At which biaxial strain in the plane normal to [111] does the pressure of Rh (fcc) come to -9.2 GPa, within 0.3 GPa? Calculations with LDA in the unnamed plane-wave code answer this. Only the settings -2.08, -1.25, -0.83, -0.42, +0.42, +0.83, +1.25, +1.67, +2.08 and +2.5 % can be run.

The search starts at +2.08 %, which gives -8.3 GPa. Status: too high. Because stretching a crystal lowers the pressure in it, the search moves to +2.5 %, which yields -9.7 GPa. The results for the adjacent settings +2.08 % and +2.5 % enclose -9.2 GPa, yet each lies outside the tolerance. The closest result belongs to +2.5 % and amounts to -9.7 GPa. Joining the two results by a straight line gives an estimate of about +2.35 % for the target.